# A screen of crystals that contain aluminium for a chosen bulk modulus

Which of 13 crystals that contain aluminium has a bulk modulus of 51.3 GPa, within 5.0 GPa? We calculate the bulk modulus one candidate at a time with SevenNet-l3i5 in SevenNet. For each candidate, the volume per atom from earlier calculations is as follows.

```
candidate    structure  volume per atom (Å³)
Al3GaIn4S12         R3                 20.26
Al3CuRh          P-3m1                 15.45
Al2GaSb2As          Cm                 28.00
GaAlAs2          P-4m2                 23.80
AlNi7           I4/mmm                 10.99
LuScAl2O6        P-3m1                 11.00
Y2ScAlO6         P-6m2                 13.00
AlAsO4          P3_221                 14.50
AlCo2Ag2Sb        P3m1                 16.79
Al4CdSnO8         C2/m                 11.49
AlGaInN3          P3m1                 12.75
YAlGa4N6            Cm                 12.49
AlIn2P2N          Imm2                 19.99
```

For crystals that contain aluminium, earlier results mostly pair a larger volume per atom with a lower bulk modulus. Candidates are picked with this in mind.

For AlCo2Ag2Sb, the first candidate, the result is 90.4 GPa. The value lies above the target. Next is Al3GaIn4S12, whose volume per atom of 20.26 Å³ is larger, and it gives 79.0 GPa. Above target, so we choose a larger volume per atom. GaAlAs2 (23.80 Å³) gives 62.6 GPa. A straight line through the last two results puts the target at a volume per atom of about 26.24 Å³. Of the candidates left, Al2GaSb2As comes nearest with 28.00 Å³, and it gives 51.5 GPa. This crystal is the one sought, so the search ends after four runs.